Selecting a crystal by minimum direct gap from crystals that contain lithium

Which of 11 crystals that contain lithium has a minimum direct gap of 2.92 eV, within 0.20 eV? The minimum direct gap is calculated with r2SCAN in GPAW, one candidate at a time. All structures come from an earlier relaxation with PBE. Known values of the mean atomic mass for all candidates:

```
candidate  structure  mean atomic mass (u)
Li3Sb       P6_3/mmc                    36
Li2NbAsO6         R3                    28
Li2NbBiO6        R-3                    41
Li6Br3N         I4/m                    30
Li3Bi       P6_3/mmc                    57
LiF        rock salt                    13
LiHf2BiO6     P4/mmm                    67
LiBiSe2         R-3m                    93
LiTaO3          C2/c                    47
LiGe2BiO6     P4/mmm                    46
Li2ClF        P4/mmm                    17
```

The search is guided by a trend seen in earlier results for crystals that contain lithium: where the mean atomic mass is higher, the minimum direct gap is mostly smaller. For the first candidate, LiF, the minimum direct gap comes out as 9.83 eV. Since the value lies above the target, LiHf2BiO6 is chosen next for its higher mean atomic mass of 67 u. It yields 3.01 eV. With 3.01 eV, LiHf2BiO6 meets the target of 2.92 eV after two runs.